Search over biaxial strain in the (111) plane for a target in-plane stress in Y3ScCu4 (Im-3m)

We run GPAW with PBEsol at several values of the biaxial strain in the (111) plane until the in-plane stress of Y3ScCu4 (Im-3m) lies within 0.2 GPa of 0.6 GPa. Runs are possible only at -1, -0.5, +0.5 and +1 %, and the search therefore stays within this set.

We start at -0.5 % and obtain -0.8 GPa.

So far the value is too low. We know that more stretching needs more tensile stress. The next run therefore uses +0.5 % and returns 0.7 GPa.

The result meets the target of 0.6 GPa within the tolerance, so the search stops here.

Exactly 0.6 GPa would follow at about +0.433 %, by interpolation between the runs.